To locate the pressure that brings the lattice parameter c of ScAl2GaN4 (Cm) to 5.614 Å (tolerance 0.004 Å), we carried out a series of SevenNet-l3i5 calculations with SevenNet. Calculations are available only at the following settings: 0, 2.5, 5, 7.5 and 10 GPa.

The first run, at 5 GPa, gives 5.564 Å. Because pressure usually shortens the lattice parameters, a value that is too low indicates on which side the target lies. The next run was therefore made at 2.5 GPa and yielded 5.587 Å. A linear estimate from the last two results places the target near -0.4 GPa. At the closest available setting, 0 GPa, we obtain 5.612 Å. The result is within the tolerance, so no further runs were required.

The table below summarizes all runs described above, in chronological order.

```
pressure (GPa)  c (Å)
5               5.564
2.5             5.587
0               5.612
```